The effective hole mass was to come to 1.12 mₑ, within 0.03 mₑ, for one of 8 crystals of space group R-3m. The candidates were calculated singly with LDA in SIESTA. Before these calculations, the structures had been relaxed with PBEsol.

Earlier calculations had already given the minimum direct gap of every candidate. These values are listed below.

```
candidate,minimum direct gap (eV)
TiSi3O8,4.3
ScInN2,2.6
Sc2AlInN4,2.0
Y4GaN5,1.0
B,1.8
Pb5Te2S3,0.4
Al4GaN5,3.9
GeC,1.8
```

Previous results for crystals of space group R-3m indicated that the effective hole mass mostly rose with the minimum direct gap, those with a larger minimum direct gap having a larger effective hole mass. The search followed this.

The first candidate was ScInN2, with an effective hole mass of 0.41 mₑ. Too low, so the search moved to a larger minimum direct gap, choosing TiSi3O8 at 4.3 eV. It gave 1.45 mₑ. A straight line through the last two results put the target at a minimum direct gap of about 3.8 eV. Of the candidates left, Al4GaN5 came nearest, at 3.9 eV, and gave 0.99 mₑ. The search ended without a match. From the results so far and the rule that guided the search, the wanted crystal was expected to have a minimum direct gap between 3.9 eV and 4.3 eV, but none of the untried candidates fell in that range. The closest result was that of Al4GaN5, at 0.99 mₑ.